This example shows how to search 13 germanium-doped crystals for a change in volume per atom of 2.1 %, to within 0.2 %, by calculating the change in volume per atom of one candidate at a time with r2SCAN in the unnamed code. The table below lists the distance to the site's neighbours of each candidate, taken from earlier calculations.

<table>
<tr><th>candidate</th><th>crystal structure</th><th>defect</th><th>mean distance to neighbours (Å)</th></tr>
<tr><td>B</td><td>R-3m</td><td>Ge-doped, cell of 48 atoms</td><td>2.01</td></tr>
<tr><td>AlN</td><td>wurtzite</td><td>Ge-doped, cell of 48 atoms</td><td>2.27</td></tr>
<tr><td>ThBi</td><td>Imma</td><td>Ge-doped, cell of 32 atoms</td><td>3.43</td></tr>
<tr><td>MoN</td><td>P6_3/mmc</td><td>Ge-doped, cell of 32 atoms</td><td>2.34</td></tr>
<tr><td>Pd</td><td>fcc</td><td>Ge-doped, cell of 27 atoms</td><td>2.73</td></tr>
<tr><td>AlSb</td><td>zinc blende</td><td>Ge-doped, cell of 54 atoms</td><td>2.73</td></tr>
<tr><td>Cu3AsS4</td><td>I-42m</td><td>Ge-doped, cell of 32 atoms</td><td>2.25</td></tr>
<tr><td>TaNb3Al12</td><td>P2/m</td><td>Ge-doped, cell of 32 atoms</td><td>2.82</td></tr>
<tr><td>GaInSb2</td><td>R3m</td><td>Ge-doped, cell of 32 atoms</td><td>2.72</td></tr>
<tr><td>InP</td><td>rock salt</td><td>Ge-doped, cell of 32 atoms</td><td>2.84</td></tr>
<tr><td>Ga2In5As7</td><td>R3m</td><td>Ge-doped, cell of 42 atoms</td><td>2.57</td></tr>
<tr><td>ZnSiP2</td><td>I-42d</td><td>Ge-doped, cell of 32 atoms</td><td>2.32</td></tr>
<tr><td>SiO2</td><td>C2/c</td><td>Ge-doped, cell of 24 atoms</td><td>1.73</td></tr>
</table>

We can use earlier results for germanium-doped crystals here: those with a larger distance to the site's neighbours mostly have a smaller change in volume per atom, so this guides the choice. We begin with Ge-doped InP, which gives a change in volume per atom of 1.0 %. We are below the target, so we go to Ge-doped Ga2In5As7, whose distance to the site's neighbours is smaller at 2.57 Å. This gives 0.7 %. Against the rule of thumb, Ge-doped Ga2In5As7 takes us further from the target. This shows that distance to the site's neighbours is not the only thing that matters, but we continue. We are below the target, so we go to Ge-doped Cu3AsS4, whose distance to the site's neighbours is smaller at 2.25 Å. This gives -0.2 %. For Ge-doped Cu3AsS4, the result moved away from the target, not towards it. The distance to the site's neighbours clearly does not tell the whole story, so the search goes on. Since the value is too low, we look for a smaller distance to the site's neighbours. Ge-doped SiO2 has 1.73 Å, and its result is 2.1 %. This is close enough, so this crystal is our answer after four runs.